**Crystals that contain cadmium: a search on transverse speed of sound**

We look for a crystal among 12 crystals that contain cadmium with a transverse speed of sound of 4.311 km/s. A deviation of up to 0.060 km/s is accepted. Each candidate is calculated separately with Quantum ESPRESSO at the PBEsol level.

We list the mean atomic mass of each candidate, which is already known.

| candidate | mean atomic mass (u) |
|---|---|
| SrCd2As2 (P-3m1) | 92.46 |
| Be3CdTe4 (P-43m) | 81.23 |
| Cd3PbTe4 (P-43m) | 131.85 |
| NaCdCl3 (cubic perovskite) | 48.35 |
| ZnIn4CdO8 (F-43m) | 54.65 |
| GaCd3N (Pm-3m) | 84.19 |
| Cd3SeS2 (I-4m2) | 80.05 |
| LiCdCl3 (cubic perovskite) | 45.14 |
| Zn3CdO4 (Pm-3m) | 46.57 |
| MgZnCdO3 (Imm2) | 41.68 |
| Mg3CdO4 (Pm-3m) | 31.17 |
| RbKCd2F6 (Fm-3m) | 46.34 |

In earlier results for crystals that contain cadmium, candidates whose mean atomic mass is higher mostly have a transverse speed of sound that is lower. We rely on this when choosing. The search begins with LiCdCl3, which gives 2.029 km/s. Too low. We move to a lower mean atomic mass and try Mg3CdO4 (31.17 u). The result is 4.273 km/s. This crystal meets the target of 4.311 km/s within the tolerance. We stop here, after two runs.